This problem asks for the biaxial strain in the (0001) plane that brings the volume per atom of Ta2N (P-31m) to 13.4 Å³, within 0.1 Å³. Each run is a PBEsol calculation in VASP 6.6.1. Calculations can be carried out only at the following settings: -1.5, -0.75, 0, +0.75 and +1.5 %.

The first run, at 0 %, gives 13.1 Å³. The current value is too low. It is known that stretching a crystal usually gives it more volume, so the search continues with +0.75 %, which yields 13.2 Å³.

The straight line through the two most recent results meets the target at roughly +2.25 %. At +1.5 %, the nearest setting available, the result is 13.4 Å³. The result agrees with the target of 13.4 Å³ within the tolerance, so the search is complete after three runs.